Matching a wanted longitudinal speed of sound within a set of crystals that contain tantalum

We search among 8 crystals that contain tantalum for one with a longitudinal speed of sound of 5.962 km/s. A difference of 0.040 km/s is allowed. Each candidate is calculated in turn with PBEsol in the unnamed code.

We already have the mean nearest-neighbour distance for all candidates from earlier calculations. They are listed below.

| candidate | mean nearest-neighbour distance (Å) |
|---|---|
| KTaO3 (cubic perovskite) | 2.1571 |
| TaSiC2 (P6_3mc) | 1.9555 |
| TaNbMo4 (Cmmm) | 2.7289 |
| Ta2MoN3 (P-62m) | 2.0513 |
| TaNbW2 (P4/mmm) | 2.7772 |
| Ta3W2N5 (P-6m2) | 2.1984 |
| Ta2Al5Ag (P4/mmm) | 2.7466 |
| Ta2WN3 (P-6) | 2.0644 |

Earlier results hold a useful hint for crystals that contain tantalum. Those with a larger mean nearest-neighbour distance tend to have a lower longitudinal speed of sound. So the mean nearest-neighbour distance guides the search. Our first choice is KTaO3. The calculated longitudinal speed of sound is 7.302 km/s. Too high. We need a larger mean nearest-neighbour distance, so we take TaNbW2 (2.7772 Å). It gives 4.782 km/s. The value is below the target. Next comes Ta3W2N5, whose mean nearest-neighbour distance is smaller at 2.1984 Å. The result is 6.419 km/s. The value is above the target. Next comes TaNbMo4, whose mean nearest-neighbour distance is larger at 2.7289 Å. The result is 5.940 km/s. This is the crystal we want. It took four runs to find it.